# Identifying a crystal with a specified band gap among crystals that contain hafnium

The task is to identify, among 10 crystals that contain hafnium, one with a band gap of 0.703 eV within 0.040 eV. Calculations with r2SCAN in VASP 6.6.1 are carried out for one candidate at a time. Before the present calculations, r2SCAN+D3(BJ) had been used to relax the crystal structures.

The mean atomic mass of each candidate is already known and is listed in the following table.

| candidate | mean atomic mass (u) |
|---|---|
| HfW2MoSe8 (P1) | 106.16 |
| Hf2TiS6 (P-3m1) | 66.36 |
| HfSn2S6 (C2/m) | 67.59 |
| Hf2SnTeS5 (P3m1) | 84.84 |
| ZrHfSe2S2 (Cm) | 81.96 |
| HfS3 (P2_1/m) | 68.67 |
| HfSe2 (R-3m) | 112.14 |
| Hf4TiSe8S2 (P3m1) | 97.18 |
| HfSeS (R3m) | 96.51 |
| Hf2TiTe6 (P-3m1) | 130.05 |

Earlier results for crystals that contain hafnium show that those with a higher mean atomic mass mostly have a smaller band gap, and this guides the choice of candidates.

The first candidate is Hf2SnTeS5, whose band gap comes out as 0.000 eV.

The last result is too low, so a crystal with a lower mean atomic mass was taken next: Hf2TiS6, with a mean atomic mass of 66.36 u. It gave 0.664 eV.

The result matches the target of 0.703 eV, so this is the crystal that was looked for.